Our target is a maximum gap near the Fermi level of 0.744 eV, with a tolerance of 0.090 eV. The candidates are 9 point defects in crystals that contain nitrogen. We compute their maximum gaps near the Fermi level one by one with PBE in VASP.

Earlier calculations give the distance to the site's neighbours of each candidate. The table below lists these values.

```
candidate   crystal structure                      defect  mean distance to neighbours (Å)
Mg4ZrN4                 P-43m  Cu-doped, cell of 36 atoms                            2.163
YAl3N4                   C2/m  Ga-doped, cell of 32 atoms                            2.191
Sc2GaN3                 P-3m1  Zr-doped, cell of 24 atoms                            2.235
Li16Nb2N8O                R-3   C-doped, cell of 27 atoms                            2.184
Al2GaIn2N5                R3m   S-doped, cell of 30 atoms                            2.408
GaAlN2                   P3m1   B-doped, cell of 36 atoms                            1.663
YN                  rock salt   O-doped, cell of 32 atoms                            2.485
ScAlN2                   C2/m  Si-doped, cell of 24 atoms                            2.069
YAl2N3                  P-3m1  Pb-doped, cell of 24 atoms                            2.282
```

For point defects in crystals that contain nitrogen, earlier results link the distance to the site's neighbours to the maximum gap near the Fermi level. A larger distance to the site's neighbours mostly comes with a smaller maximum gap near the Fermi level. The search follows this trend.

We start with C-doped Li16Nb2N8O. The calculation gives 2.748 eV. The last result lies above the target. We pick O-doped YN, since its distance to the site's neighbours of 2.485 Å is larger. Its result is 0.252 eV. From the last two points, a straight line predicts a distance to the site's neighbours of roughly 2.426 Å. The nearest remaining crystal is S-doped Al2GaIn2N5, with 2.408 Å. It yields 0.622 eV. We are below the target. We therefore move to a smaller distance to the site's neighbours. The candidate Pb-doped YAl2N3 has 2.282 Å and gives 0.697 eV. The result agrees with the target 0.744 eV within the tolerance. The search ends with this crystal after four runs.